To find the strain along [0001] under uniaxial stress that brings the volume per atom of Si2GeSn (P3m1) to 24.42 Å³ (within 0.01 Å³), a series of r2SCAN calculations was run in VASP 6.6.1. Runs are available only at 0, +0.5, +1 and +1.5 %.

The first run, at +0.5 %, gives 24.26 Å³.

Current result: too low. It is known that stretching a crystal usually gives it more volume. That points to +1.5 %, which gives 24.42 Å³.

That is within tolerance of the target, so the search stops here.